This search asks which strain along [0001] under uniaxial stress gives ZnSiO3 (R32) a band gap of 2.933 eV, to within 0.010 eV. Each step is a PBE calculation in GPAW 26.7.0. We can compute the crystal only at 0, +1.2, +2.4 and +3.6 %.

The search opens at 0 % with a result of 2.990 eV.

The search starts at an extreme setting, and the value there is too high. That leaves only one direction to go. Setting +2.4 % comes next and yields 2.851 eV.

A linear estimate places the target around +1.0 %. We take the nearest setting, +1.2 %, and obtain 2.927 eV.

This result lies close enough to the target of 2.933 eV, and the search ends after three runs.